## Pressure needed to reach a target change in volume per atom in Si5Ge3Sn4 (Cm)

We look for the pressure at which the change in volume per atom of Si5Ge3Sn4 (Cm) equals -10.250 %, allowing a tolerance of 0.400 %. The answer comes from calculations with PBEsol in VASP. Calculations are available only at the following settings: 2, 4, 6 and 8 GPa.

We begin at 4 GPa, where the calculation gives -5.730 %.

Since the result is too high and a single run gives no direction, the next calculation is at 2 GPa. The result is -3.076 %.

A linear estimate from the last two results puts the target near 7.4 GPa. We run the closest available setting, 8 GPa, and obtain -10.145 %.

This meets the target within the tolerance, and the search stops after three runs.

For reference, the runs described in this section are listed below in the order they were performed.

```
pressure (GPa)	change in volume (%)
4	-5.730
2	-3.076
8	-10.145
```